# Which of the crystals that contain yttrium has the maximum zone-centre phonon frequency without LO shift I need

I looked for a crystal among 9 crystals that contain yttrium with a maximum zone-centre phonon frequency without LO shift of 94.20 cm⁻¹, give or take 20.00 cm⁻¹. Each candidate was calculated in turn with PET-MAD-S 1.6 in UPET 0.3.1.

I had the mean atomic mass for every candidate beforehand. Here it is:

```
candidate,mean atomic mass (u)
Y3ZnN (Pm-3m),69
YPb2 (P6/mmm),168
YW6P4Cl4 (P-1),97
Y2ScAlN4 (R3m),38
YSc5N6 (C2/m),33
YHf2 (R-3m),149
Y2PICl2 (Pmmm),68
YSc2InN4 (I4/mmm),44
K2YTe2F (Cmmm),74
```

Among crystals that contain yttrium, a higher mean atomic mass has mostly gone with a lower maximum zone-centre phonon frequency without LO shift in earlier results, so I let that guide which candidate to try.

The first candidate is YW6P4Cl4, and its maximum zone-centre phonon frequency without LO shift comes out as 403.39 cm⁻¹.

That is too high, so next is a crystal with a higher mean atomic mass: YPb2, with 168 u. It gives 90.82 cm⁻¹.

That matches the target of 94.20 cm⁻¹ within the tolerance, so this crystal is the one, found after two runs.